For Li3Al2 (R-3m), the question is at which biaxial strain in the (0001) plane the mean nearest-neighbour distance reaches 2.730 Å, within 0.002 Å. Calculations with PBEsol in VASP answer it one run at a time. The calculations can only be carried out at a fixed set of settings, namely 0, +1, +2 and +3 %.

Starting at 0 %, the calculation returns 2.715 Å. With the current result too low, physics offers a clear hint: stretching a crystal usually moves its atoms apart. Following that hint, the search moves to +1 %, which gives 2.730 Å. The target of 2.730 Å has now been reached closely enough, and the search finishes after two runs.